The question addressed here is which of 11 films that contain barium has an ionisation energy of 3.20 eV, within 0.09 eV. The ionisation energy is calculated with r2SCAN in the unnamed code, one candidate at a time.

The following table lists the band gap of the candidates, taken from earlier calculations.

```
candidate         crystal structure                     film  band gap (eV)
BaSrO2(11-20)                     –   8 Å, Ba at the surface          2.164
BaAgBi(11-20)              P6_3/mmc                    4.9 Å          1.012
BaCu2PbO3(100)                    –  13 Å, Pb at the surface          1.241
Ba2PdO3(100)                   Immm                    3.9 Å          0.779
Ba3Lu2O6(101)                I4/mmm                   12.6 Å          3.069
BaSb2O6(11-20)                P-31m                    5.4 Å          3.267
BaO(001)                  rock salt                    8.2 Å          2.417
BaMo3Te3(0001)               P6_3/m                    4.6 Å          1.131
BaSe2(010)                     C2/c                   12.0 Å          0.951
BaSrZn2S2O2(010)               Amm2                    3.9 Å          3.115
Ba2YNbO6(110)                 Fm-3m                    6.0 Å          2.761
```

For films that contain barium, earlier results indicate that the ionisation energy is mostly higher where the band gap is larger. The choice of the next candidate follows this.

The first crystal calculated is Ba2PdO3(100), with the result 1.70 eV. The result lies below the target. Moving to a larger band gap, the next candidate is BaSrO2(11-20), at 2.164 eV, and it gives 3.02 eV. A straight line through the last two results puts the target at a band gap of about 2.353 eV. BaO(001) comes nearest among those left, at 2.417 eV. It gives 3.19 eV. This identifies the crystal sought, after three runs.